Calculations with GFN1-xTB in tblite are carried out at several values of the biaxial strain in the (001) plane until the mean nearest-neighbour distance of GeSn (I-4m2) lies within 0.001 Å of 2.615 Å. The settings open to calculation are restricted to 0, +0.8, +1.6 and +2.4 %.

The initial run is made at 0 % and gives 2.609 Å.

The value so far is too low. Since stretching a crystal usually moves its atoms apart, the next setting is +1.6 %, which gives 2.620 Å.

Linear estimation from the last two runs suggests +0.87 %. Taking the nearest available setting, +0.8 %, one obtains 2.615 Å.

This falls within the tolerance of the target, so the search ends.